Screening crystals of space group Pm-3m for a target shear modulus

We search 9 crystals of space group Pm-3m for one with a shear modulus of 18.01 GPa (to within 3.00 GPa), calculating candidates one by one with PET-OMAD-S in UPET 0.3.1. Earlier calculations give the mean nearest-neighbour distance of each candidate, listed below.

```
candidate  mean nearest-neighbour distance (Å)
SrPb3Te4                                3.2464
Li8TeS3                                 2.5133
HfTa3CN3                                2.2080
Cs3KCl4                                 3.3904
Ti3AlC                                  2.2416
K3AgBr4                                 3.1501
Sc3InC                                  2.4376
Sc4SeS3                                 2.6063
LaPb3S4                                 2.9505
```

We are guided by a trend from earlier results for crystals of space group Pm-3m: a larger mean nearest-neighbour distance mostly comes with a lower shear modulus. Our first calculation, for Sc4SeS3, yields 53.96 GPa. The value is above the target. The next candidate should have a larger mean nearest-neighbour distance. LaPb3S4 has 2.9505 Å, and it gives 17.76 GPa. This crystal is the one we were looking for, and the search ends here after two runs.